The aim is to find the strain along [100] under uniaxial stress at which Ba3CdF8 (Pm) has a density of 5.652 g/cm³, to within 0.005 g/cm³. Calculations were performed with PBEsol using GPAW. Results exist for the settings -1.2, 0, +1.2 and +2.4 % only. Intermediate settings were not computed.

The first run, at 0 %, gives 5.683 g/cm³. As stretching a crystal usually lowers its density, and the value obtained so far was too high, the search continued with +2.4 %. The result was 5.619 g/cm³. On a straight line through the last two results, the target lies at approximately +1.2 %. At +1.2 %, the closest available setting, the value is 5.652 g/cm³. This is within the tolerance, and the search ends here.